The question is which of 15 crystals of three elements has a volume per atom of 26.3 Å³, within 0.6 Å³. The volume per atom is calculated for one candidate at a time with SevenNet-l3i5 in SevenNet 0.13.0. Known values of the mean atomic mass for the candidates are as follows.

```
candidate             mean atomic mass (u)
NaFeO2 (R-3m)                           28
BePbS2 (R-3m)                           70
LaAgO2 (P6_3/mmc)                       70
VCo3Si4 (R3)                            43
Al2Ni9Ge (P4/mmm)                       55
TiAlRu2 (Heusler)                       69
MgTi2O5 (Pmmn)                          25
Y6ZnAg (P-6m2)                          88
LaMoSb3 (Pbcm)                         120
Ta2Nb3N5 (P-6m2)                        71
Fe2Ag3Pd3 (P4mm)                        94
Gd2SeO (R-3m)                          102
VNiAs (half-Heusler)                    62
LuGaO3 (P6_3cm)                         59
GeSnO4 (Cmmm)                           43
```

The selection relies on a trend found earlier for crystals of three elements: a higher mean atomic mass mostly accompanies a larger volume per atom.

The first calculation, for VNiAs, yields a volume per atom of 15.0 Å³. This is too low, so a crystal with a higher mean atomic mass is taken next: Gd2SeO, with a mean atomic mass of 102 u. It gives 19.5 Å³. The result falls short of the target. The next candidate is therefore LaMoSb3, whose mean atomic mass is higher at 120 u. Its result is 26.1 Å³. The crystal sought has thereby been found, after three runs in total.